**Matching the Young's modulus to a target across crystals that contain indium**

Which of 11 crystals that contain indium has a Young's modulus of 92 GPa, within 7 GPa? The Young's modulus is calculated with PBEsol in the unnamed plane-wave code, one candidate at a time. Earlier calculations give the following volumes per atom for the candidates.

```
candidate,structure,volume per atom (Å³)
InAgTeSe,P1,23.91
Sc2Al2InN5,C2/m,10.36
In2AsN,P-4m2,20.96
AlIn3SbAsP2,Pmm2,26.83
La6InAg,P-6m2,29.73
GaIn2P3,Imm2,23.51
Al2Ga3InP6,C2,21.03
AlGaIn2O6,P-6m2,11.23
MgGaInO4,Imma,11.62
LiIn2BiSeS,Imm2,28.03
ThInTe,P4/nmm,28.44
```

Among crystals that contain indium, a larger volume per atom has mostly gone with a lower Young's modulus in earlier results, and the search uses this. AlGaIn2O6 comes first and gives 218 GPa. Above the target. Next is Al2Ga3InP6, whose volume per atom is larger at 21.03 Å³, with a result of 116 GPa. From the last two results, a linear estimate puts the target near a volume per atom of 23.34 Å³. The next candidate is therefore GaIn2P3, with 23.51 Å³. It gives 96 GPa. This crystal is the one sought, and the search ends here.